With PET-OMAD-S in UPET, the mean nearest-neighbour distance of 12 crystals of space group Pm is calculated in turn to find one within 0.02 Å of 2.32 Å.

Each candidate comes with a known mean atomic mass, listed below.

| candidate | mean atomic mass (u) |
|---|---|
| TiCoNi2Ge4 | 64 |
| Si5PbN8 | 33 |
| Ta3NiSi4 | 89 |
| Al3In3Sb5N | 87 |
| Si4GeSn3 | 68 |
| Cd2HgTe3 | 135 |
| MgZn2HgS4 | 60 |
| TiNbMo2Si8 | 46 |
| MgGeTe3 | 96 |
| Ga2In4AsP5 | 69 |
| Al3GaSb4 | 80 |
| SbAs3 | 87 |

Earlier results for crystals of space group Pm show that those with a higher mean atomic mass mostly have a larger mean nearest-neighbour distance. This guides the choice.

Calculated first, Al3GaSb4 gives 2.65 Å. This is above the target. A candidate with a lower mean atomic mass should help, and TiNbMo2Si8 has one, at 46 u. Its result is 2.53 Å. This is more than the target, which points toward a lower mean atomic mass. Si5PbN8, with 33 u, gives 1.77 Å. The results so far and the rule that guided the search place the wanted mean atomic mass between 33 u and 46 u, but no untried candidate falls in that range. The closest result, after three runs, was that of TiNbMo2Si8, at 2.53 Å.